Among 11 crystals that contain selenium, I searched for the one whose transverse speed of sound is 1.89 km/s, with a tolerance of 0.03 km/s. I calculated the transverse speed of sound for each candidate in turn using Stillinger-Weber in LAMMPS.

For each candidate, the volume per atom is known from earlier calculations, as shown in the following table.

| candidate | volume per atom (Å³) |
|---|---|
| Cd5HgTe3Se3 (Cm) | 30.8 |
| ZnCd4Se2S3 (Imm2) | 24.8 |
| Cd3HgTe2Se2 (P3m1) | 30.7 |
| ZnHg3TeSe2S (Pm) | 27.1 |
| Cd12TeSe2S9 (P31m) | 26.0 |
| Cd3Hg3Se5S (P3m1) | 27.4 |
| Zn2CdSe2S (Cm) | 23.4 |
| Cd6Te3SeS2 (P31m) | 29.7 |
| Zn5TeSe3S (Imm2) | 23.4 |
| Zn6TeSe3S2 (C2) | 22.8 |
| Zn3CdTeSeS2 (Cm) | 23.9 |

For crystals that contain selenium, earlier results suggest that the transverse speed of sound is mostly lower when the volume per atom is larger. I used this rule to pick candidates.

For Cd6Te3SeS2, the first candidate, I got a transverse speed of sound of 2.14 km/s. This was too high, so I chose a crystal with a larger volume per atom next: Cd5HgTe3Se3, whose volume per atom is 30.8 Å³. It gave 1.91 km/s. So this is the crystal I was searching for, and I stopped at this point.